Solution: the biaxial strain in the (11-20) plane needed for a given minimum optical phonon frequency of MgB2 (P6/mmm)

Problem: find the biaxial strain in the (11-20) plane for which the minimum optical phonon frequency of MgB2 (P6/mmm) is 354 cm⁻¹, within 1 cm⁻¹. Method: calculations with PBEsol, carried out in the unnamed plane-wave code. Only the settings -2.4, -1.6, -0.8 and 0 % are available for the runs, so the answer has to be one of these.

We start at 0 %. The result is 342 cm⁻¹. Next comes −0.8 %, which gives 348 cm⁻¹. It is chosen because the first run, made at the extreme setting, gave a value that was too low, so only settings on the opposite side are left to try.

A straight line through the last two runs reaches the target at about −1.60 %. The nearest available setting is −1.6 %, which gives 355 cm⁻¹. That result is close enough to 354 cm⁻¹, and the search stops after three runs.